Target: a volume per atom of 15.73 Å³, within 0.07 Å³, for Zr2SeN2 (P6_3/mmc). Setting varied: share of Se replaced by Te. Method: r2SCAN in VASP 6.6.1. Calculations are available only at 0, 25, 50, 75 and 100 %.

A first calculation at 100 % returns 16.76 Å³. The opening run, at an extreme setting, gave too high a value. That leaves settings on a single side. Next is 75 %, with a result of 16.42 Å³. The linear estimate from the last two runs is about 24 %. The closest setting available is 25 %, which gives 15.70 Å³. This is within the tolerance, so the search ends.